Calculations with rigid-ion Morse in LAMMPS determine the biaxial strain in the (001) plane at which the volume per atom of BaSrZr2O6 (P4/mmm) comes to 14.740 Å³, within 0.030 Å³. Calculations are available only at -1.5, -0.75, 0, +0.75 and +1.5 %.

A first run at 0 % yields 14.577 Å³. So far the value is too low, and stretching a crystal usually gives it more volume. This points to +1.5 %, which gives 14.931 Å³. By a straight line through the last two results, the target lies at about +0.69 %. Run at the nearest setting, +0.75 %: 14.752 Å³. The result is within the tolerance, so the search stops here, after three runs.

The table lists every run above in the order in which it was made.

| strain (%) | volume per atom (Å³) |
|---|---|
| 0 | 14.577 |
| 1.5 | 14.931 |
| 0.75 | 14.752 |